# Setting the minimum direct gap of NaLiTa2O6 (R3) through the strain along [1-100] under uniaxial stress

At what strain along [1-100] under uniaxial stress does the minimum direct gap of NaLiTa2O6 (R3) come to 3.19 eV, within 0.01 eV? The runs below, done with PBE in SIESTA, answer this. The relaxation of the structures was done separately, with PBEsol, before these calculations. I should say that runs are possible at -3, -1.5, 0, +1.5 and +3 % and at nothing in between.

At 0 %, the first calculation gave 3.33 eV. This is above the target, but a single run doesn't show which way to move. A second run at -3 % gave 3.37 eV. The result moved away from the target, so I went to the other side, to +3 %, which gave 3.19 eV. This result is close enough to 3.19 eV, so no further runs are needed. The search took three runs in total.

I have collected all of these runs in the table below, kept in the order in which they were made.

| strain (%) | minimum direct gap (eV) |
|---|---|
| 0 | 3.33 |
| -3 | 3.37 |
| 3 | 3.19 |